Task: find the thickness of a film with (0001) faces that brings the surface energy of WSi2 (P6_222) to 1.98 J/m². The result may deviate by 0.01 J/m². We compute with PBE in GPAW. We can run the calculation at 6.6, 8.9, 11.1 and 13.3 Å, and at no other setting.

The search begins at 13.3 Å. This gives 1.89 J/m².
An extreme setting was tried first. The value there is too low. Only one direction is left open. Setting 11.1 Å is run next. It yields 1.90 J/m².
This moved toward the target but did not reach it. The next setting is 6.6 Å, beyond the last. It yields 1.98 J/m².
That lies within the tolerance. The search took three runs.